We calculate the Debye temperature of 11 crystals that contain selenium with PBE in VASP 6.6.1, one candidate at a time, until one comes within 4 K of 369 K.

For reference, the candidates and their volumes per atom from earlier calculations are:

```
candidate             volume per atom (Å³)
Mg3Te2Se (P3m1)                      31.80
Mg2Cd2Te3Se (R3m)                    33.58
Na2LiGa3Se3S3 (P31m)                 20.11
Na4SeSO8 (F222)                      13.93
MgHgTeSe (P3m1)                      31.92
GeSnSeS (P4/mmm)                     24.14
GeSn2Te2Se (P3m1)                    29.89
CdSe (wurtzite)                      29.84
K8SeS3 (Pm-3m)                       35.70
BaPb3Se4 (Pm-3m)                     31.86
Zn4Te2SeS (Pmm2)                     25.55
```

Among crystals that contain selenium, a larger volume per atom has mostly gone with a lower Debye temperature in earlier results, and the search uses this to choose candidates.

The first candidate is GeSn2Te2Se, and its Debye temperature comes out at 193 K. We need to go up, so we try Na4SeSO8, whose volume per atom of 13.93 Å³ is smaller. The calculation gives 371 K. The result lies within the tolerance, which makes this crystal the answer.